**Screening crystals of four elements for a target maximum zone-centre phonon frequency without LO shift**

Here we look for a crystal among 10 crystals of four elements with a maximum zone-centre phonon frequency without LO shift of 173 cm⁻¹, within 30 cm⁻¹, calculating the maximum zone-centre phonon frequency without LO shift with MACE-MPA-0 in MACE 0.3.16 candidate by candidate.

The volume per atom of each candidate comes from earlier calculations and is collected in the following table.

| candidate | structure | volume per atom (Å³) |
|---|---|---|
| Cu2Au4Pd3Sb3 | P3m1 | 21.1 |
| Ge2Sb2Te3Se2 | Cm | 30.9 |
| SrMgTi2O6 | Fm-3m | 11.8 |
| Ga4SbAsP2 | R3m | 23.6 |
| CaYAgGe | C2/m | 25.1 |
| Sr2HfTiO6 | P4/mcc | 13.1 |
| TaNbV3Mn | R3m | 14.8 |
| Mg6ZnGeSe8 | C2/m | 21.0 |
| Ti2Ta3NbC6 | C2 | 10.9 |
| TiTaMoC3 | P3m1 | 10.6 |

In earlier results for crystals of four elements, the ones with a larger volume per atom mostly had a lower maximum zone-centre phonon frequency without LO shift. This serves as a guide for the search. A first calculation for Cu2Au4Pd3Sb3 yields a maximum zone-centre phonon frequency without LO shift of 241 cm⁻¹. That is too high, so the next candidate has a larger volume per atom: CaYAgGe, with 25.1 Å³. It gives 185 cm⁻¹. So this is the crystal in question, and the search stops after two runs.